The target for Nb6CN2 (P-3m1) is a volume per atom of 13.33 Å³, within 0.02 Å³. The setting to find is the biaxial strain in the (0001) plane, and PBEsol calculations in GPAW are used for it. Only a fixed set of settings can be run here: -3, -2, -1 and 0 %.

The first run, at 0 %, gives 13.51 Å³. The value so far is too high. Since stretching a crystal usually gives it more volume, the next setting to try is -1 %. It gives 13.34 Å³. That is within the tolerance, so the search stops here.